The question is at which pressure the volume per atom of LuF3 (P-3m1) reaches 13.07 Å³, within 0.07 Å³, and PET-OMat-S+D3(BJ) calculations in UPET are used to find it. Keep in mind that the available settings are limited to 0, 4, 8 and 12 GPa.

The first run, at 0 GPa, gives 13.62 Å³.

The value so far is too high, and since pressure lowers the volume per atom, the next setting to try is 4 GPa, which gives 13.08 Å³.

That is within the tolerance of the target, so the search stops here.